Which of 10 crystals that contain aluminium has a density of 5.318 g/cm³, within 0.200 g/cm³? To answer this, the density was calculated one candidate at a time using LDA in GPAW. The following table gives the mean atomic mass of each candidate, which was known before the search.

| candidate | structure | mean atomic mass (u) |
|---|---|---|
| LiAl2Ir | Heusler | 63.3 |
| AlCu9PtIr | Imm2 | 82.2 |
| Al2Ru | antifluorite | 51.7 |
| InAlN2 | P3m1 | 42.5 |
| Al3Ga2 | Immm | 44.1 |
| Al2S3 | R-3c | 30.0 |
| Al2GaInN4 | Pm | 36.8 |
| AlGaCu2S4 | I-42m | 44.0 |
| Al4Ni2AgRu | P4/mmm | 54.3 |
| Al6Ru | R-3 | 37.6 |

Among crystals that contain aluminium, previous results suggest that when the mean atomic mass is higher, the density is mostly higher too, so this relation was used to select candidates. The first candidate is Al2S3, whose density comes out as 2.977 g/cm³. Since the result is too low, I chose a crystal with a higher mean atomic mass next, namely Al3Ga2 (44.1 u), and it gives 4.487 g/cm³. A linear estimate from the last two results places the target near a mean atomic mass of 51.9 u. Among the candidates left, Al2Ru is closest at 51.7 u, and its result is 5.358 g/cm³. Since this result lies within the tolerance, this crystal is the one being looked for, and the search was complete after three runs.